Which of the 12 crystals that contain antimony has a minimum direct gap of 5.005 eV? A result within 0.200 eV is accepted, and the minimum direct gap is obtained for each candidate separately from mBJ calculations in VASP 6.6.1. Prior to these calculations, each crystal structure was relaxed with PBEsol. The mean atomic mass of each candidate is already known and is listed below.

| candidate | structure | mean atomic mass (u) |
|---|---|---|
| OsSbSe | P2_1/c | 130.32 |
| NbSbO4 | Cmmm | 46.44 |
| Al4SbAs2P | P-42m | 51.31 |
| NaSbTeSe | P3m1 | 87.83 |
| LiBeSb | P4/nmm | 45.90 |
| NaSbO3 | R-3 | 38.55 |
| GaIn3Sb3As | Cm | 106.80 |
| Ga4SbAs2P | P-42m | 72.68 |
| SrSb2O6 | P-31m | 47.46 |
| Bi2Sb2Te5Se | Cm | 137.85 |
| In5SbP4 | I-4 | 81.98 |
| Ga2In2SbAs3 | Pm | 89.45 |

For crystals that contain antimony, earlier results indicate that the minimum direct gap is mostly smaller where the mean atomic mass is higher. This trend is used in choosing the next candidate.

1. The first candidate is Al4SbAs2P, and its minimum direct gap is found to be 1.315 eV.
2. As the result is too low, NaSbO3 is taken next, its mean atomic mass of 38.55 u being lower. The calculation gives 4.985 eV.

Since the target of 5.005 eV is met within the tolerance, this crystal is taken as the answer.